**Selecting from crystals that contain hafnium by mean nearest-neighbour distance**

We now ask which of 12 crystals that contain hafnium has a mean nearest-neighbour distance of 1.76 Å, within 0.04 Å, calculating the mean nearest-neighbour distance for one candidate at a time with PBE in GPAW. The mean atomic mass of each candidate is known beforehand and is listed below.

```
candidate,mean atomic mass (u)
HfSiO4 (Pmc2_1),45.1
HfMn4Al8 (I4/mmm),47.2
HfN (NiAs type),96.2
Hf3MoC4 (Pm-3m),84.9
Hf2RuWN4 (Pmmm),87.2
HfZnIn2O6 (R-3),57.0
HfWTe8 (P422),138.3
HfRe2 (P6_3/mmc),183.6
Zr3Hf3Ti2O16 (C2),48.4
HfWC (Pnma),124.8
Hf2TaC2N (P-3m1),96.0
ScHf (Cmmm),111.7
```

Earlier results for crystals that contain hafnium show that those with a higher mean atomic mass mostly have a larger mean nearest-neighbour distance, and this guides our choice among the candidates.

The search opens with HfZnIn2O6, whose calculated mean nearest-neighbour distance is 2.11 Å. Since the result is too high, HfSiO4 comes next. Its mean atomic mass of 45.1 u is lower. The calculation gives 1.76 Å. That falls within the tolerance, so the search ends here with this crystal after two runs.